To find the pressure at which the lattice parameter c of GaInTe2 (I4/mcm) comes to 6.693 Å within 0.008 Å, we ran HSE06 calculations in VASP. Calculations could be set up at 0, 1, 2 and 4 GPa and at no other settings.

We started at 0 GPa, which gave 6.791 Å. Because pressure usually shortens the lattice parameters and the last result was too high, the next setting followed directly: 2 GPa. Its run gave 6.695 Å. It lay within the tolerance, and the search stopped there.